Search over pressure for a prescribed minimum direct gap in H4C5 (P2_1/c)

Target: a minimum direct gap of 3.78 eV (tolerance 0.01 eV) for H4C5 (P2_1/c), adjusted through the pressure. Method: TASK, VASP. Atomic positions and cell parameters were taken from earlier relaxations with HSE06+D3. Calculations are available only at 0, 0.5, 1 and 1.5 GPa.

The search starts at 0 GPa, with a result of 3.82 eV. A value that is too high at the very end of the range leaves only the settings on one side to be tried, and the search accordingly moved to 1 GPa, where the result was 3.73 eV. A straight line through the last two runs reaches the target at about 0.44 GPa. The nearest available setting is 0.5 GPa, which gives 3.78 eV. With this result inside the tolerance, the search is complete. It required three runs.